Selecting a crystal from crystals that contain indium by its maximum zone-centre phonon frequency without LO shift

The task is to identify, among 11 crystals that contain indium, a crystal whose maximum zone-centre phonon frequency without LO shift equals 186 cm⁻¹ within 20 cm⁻¹. Calculations are performed with PBEsol in the unnamed plane-wave code for one candidate at a time.

The table below gives the known mean atomic mass of all candidates.

```
candidate	structure	mean atomic mass (u)
Al2In3As5	Imm2	77
InAg2BS4	I-4	59
InCuPd2	I4/mmm	98
InCuAuPd	P3m1	120
InNi3Sn2	P6/mmm	88
YSc2In2N5	R-3m	48
NaIn2	cubic Laves	84
ScIn5N6	P3m1	59
Ca6InAg	P-6m2	58
GaIn6P7	R3m	70
In3NiCu	P3m1	93
```

Since earlier results for crystals that contain indium show a lower maximum zone-centre phonon frequency without LO shift mostly accompanying a higher mean atomic mass, this relation serves as a guide in the search. For Ca6InAg, with which the search opens, the result is 211 cm⁻¹. The result is above the target, so we continue with InAg2BS4, a candidate with a higher mean atomic mass (59 u), and obtain 606 cm⁻¹. With InAg2BS4 the value moved in the wrong direction, so the mean atomic mass alone does not decide the result. Nevertheless, the search is continued. To bring the value down toward the target, a crystal with a higher mean atomic mass is chosen next: InCuAuPd, at 120 u, which gives 204 cm⁻¹. Since the value falls inside the tolerance, the search ends here with this crystal as the one sought.